Search over strain along [110] under uniaxial stress for the target mean nearest-neighbour distance of Cr3Ge (Pm-3n)

At what strain along [110] under uniaxial stress does the mean nearest-neighbour distance of Cr3Ge (Pm-3n) reach 2.3087 Å, within 0.0010 Å? Calculations with PBEsol in the unnamed code were used to find out. Calculations are available only at the following settings: -3, -2, -1 and 0 %.

A first calculation at 0 % yields 2.3310 Å.

The value so far is too high. Since stretching a crystal usually moves its atoms apart, the next setting to try is -2 %, which gives 2.3155 Å.

From the last two runs, a linear estimate places the target at about -2.9 %. At -3 %, the closest available setting, the result is 2.3087 Å.

That is close enough to the target of 2.3087 Å, and the search ends.